In this example we ask which of 12 crystals that contain molybdenum has a Debye temperature of 603 K, within 9 K. The Debye temperature is calculated for one candidate at a time, using PBEsol in the unnamed code. We start from earlier calculations, which provide the volume per atom of each candidate. The following table summarizes them.

```
candidate	volume per atom (Å³)
TaMoAs4 (P2/m)	17.10
NbMo3 (P4/mmm)	15.79
VMoSi2Ge2 (Aem2)	13.73
Ta3MoC4 (Pmmm)	10.76
Al2PtMo (P4/mmm)	14.45
TiCo6Mo (P-6m2)	11.02
TiNbRhMo (F-43m)	15.32
TiAl4Mo (Amm2)	15.16
Nb5WMo4 (P4/mmm)	16.34
Ti2Mo2CN (I-4m2)	12.37
Ta2WMo3 (P4/mmm)	16.06
TiMoN (I4_1md)	11.80
```

It helps to know a trend seen in earlier results for crystals that contain molybdenum: a larger volume per atom usually comes with a lower Debye temperature. We rely on this trend when picking candidates. A first calculation is made for TiMoN. The result is 509 K. The result falls short of the target. Following the rule of thumb, we move to a smaller volume per atom and calculate Ta3MoC4, whose volume per atom is 10.76 Å³. The result is 606 K. This crystal meets the target within the tolerance, which concludes the search.